Using PET-OMat-S+D3(BJ) in UPET 0.3.1, we looked for the biaxial strain in the (0001) plane at which the mean nearest-neighbour distance of WMoS4 (R3m) equals 2.407 Å to within 0.001 Å. The calculations can only be carried out at 0, +0.75, +1.5 and +2.25 %, so the answer has to come from among these settings.

At 0 %, the first calculation yields 2.402 Å. Our current value is too low. Physics points the way here: stretching a crystal usually moves its atoms apart. Following that, we moved to +1.5 % and obtained 2.412 Å. A linear estimate based on the last two runs suggests about +0.75 %, so the next run is at +0.75 %, which comes out at 2.407 Å. That is close enough to the target of 2.407 Å, and no further runs are needed.